Which of 8 crystals of space group R3m has a volume per atom of 18.9 Å³, within 0.3 Å³? We calculate the volume per atom with WC in GPAW, one candidate after another.

Each candidate comes with a known mean atomic mass, collected in the table below.

\begin{tabular}{lr}
\hline
candidate & mean atomic mass (u) \\
\hline
Si3Sn & 50.74 \\
PtGeTeS & 106.84 \\
AgGaS2 & 60.43 \\
Si3Pb & 72.86 \\
B2SbAs & 54.58 \\
BaSrTi2O6 & 41.67 \\
GaInP2 & 61.62 \\
AlInSbAs & 84.62 \\
\hline
\end{tabular}

Among crystals of space group R3m, a higher mean atomic mass mostly goes with a larger volume per atom, according to earlier results. The search uses this to pick the next candidate. We calculate AlInSbAs first and obtain 28.5 Å³. This is too high, so we turn to a crystal with a lower mean atomic mass: BaSrTi2O6, with 41.67 u, which gives 12.3 Å³. Drawing a straight line through the two latest results, we expect the target at a mean atomic mass of about 59.17 u. We take AgGaS2, at 60.43 u the closest left, and obtain 18.7 Å³. This gives 18.7 Å³ for AgGaS2, close enough to 18.9 Å³, and three runs complete the search.